For GeSn4C3 (P3m1), the in-plane stress depends on the biaxial strain in the (11-20) plane. We look for the setting that gives −2.3 GPa, within 0.2 GPa, using PW91 in VASP. Only a fixed set of settings can be run: -1.5, -0.75, +0.75 and +1.5 %.

A first calculation at +0.75 % gives 1.1 GPa. Here the result is too high. Since more stretching needs more tensile stress, we can tell where to look rather than guess. The next run uses −0.75 %, and it yields −1.0 GPa. The last two runs define a straight line. It meets the target at about −1.68 %, so we take the nearest setting, −1.5 %. The result is −2.4 GPa. The result lies within the tolerance, so no further runs are needed.